### Biaxial strain in the (001) plane and the mean nearest-neighbour distance of BaTiO3 (cubic perovskite)

Target: a mean nearest-neighbour distance of 2.144 Å ± 0.001 Å for BaTiO3 (cubic perovskite). Setting varied: biaxial strain in the (001) plane. Method: PBEsol in GPAW. Runs are available only at -0.8, 0, +0.8 and +1.6 %.

The search starts at +1.6 %, where the value is 2.162 Å. The last result is too high. Given that stretching a crystal usually moves its atoms apart, the search continues with +0.8 %. The result there is 2.159 Å. Moving on in the same direction to 0 % gives 2.156 Å. The step helped but did not suffice. At -0.8 %, further along, the result is 2.144 Å. The search is complete after four runs, since this value is within the tolerance.

The complete set of runs, in the order they were made, appears in the table below.

| strain (%) | mean nearest-neighbour distance (Å) |
|---|---|
| 1.6 | 2.162 |
| 0.8 | 2.159 |
| 0 | 2.156 |
| -0.8 | 2.144 |